# Tuning the in-plane stress of C (diamond) through the biaxial strain in the (001) plane

The in-plane stress of C (diamond) is to be brought to 19.7 GPa, within 3.0 GPa, by choice of the biaxial strain in the (001) plane. Runs at several settings are calculated with LDA in GPAW 26.7.0. Only the settings -2.4, -1.2, +1.2 and +2.4 % can be used for the runs.

A starting run at -1.2 % yields -15.2 GPa. Because more stretching needs more tensile stress, a value that is too low indicates on which side the next setting should lie. The setting +1.2 % was taken and yielded 13.9 GPa. Since the last step was in the right direction but too small, +2.4 % is calculated next, yielding 26.7 GPa. Between the neighbouring settings +1.2 % and +2.4 % the target of 19.7 GPa is crossed, yet neither result falls within the tolerance. The best result, 13.9 GPa, was obtained at +1.2 %. If a straight line is drawn between the two results, 19.7 GPa is reached at about +1.7 %.